Which of the crystals that contain caesium has the wanted effective electron mass

Which of 8 crystals that contain caesium has an effective electron mass of 0.816 mₑ, within 0.020 mₑ? The effective electron mass is calculated for one candidate at a time, with revTPSS in VASP 6.6.1. Relaxation of the structures was done earlier, with PBE. The band gap of every candidate is known from earlier calculations. We list them below.

```
candidate           band gap (eV)
CsRbKScH6 (F-43m)             3.4
Cs4Te5Se (Cm)                 0.6
Cs2TeSe2 (Cmc2_1)             0.9
Cs2Se3 (Cmc2_1)               0.9
CsBa2AsCl2 (P-6m2)            1.3
Cs4TeSe5 (Cm)                 0.9
Cs2Te3 (Cmc2_1)               0.6
Cs2KScH6 (Fm-3m)              3.4
```

Earlier results for crystals that contain caesium show a trend. Those with a larger band gap mostly have a larger effective electron mass. We use this to guide the choice. First, Cs2Se3 is calculated. The result is 0.544 mₑ. The value falls short of the target. Cs2KScH6, whose band gap is larger at 3.4 eV, is calculated next. It gives 0.809 mₑ. This crystal is the one we looked for. The search ends here.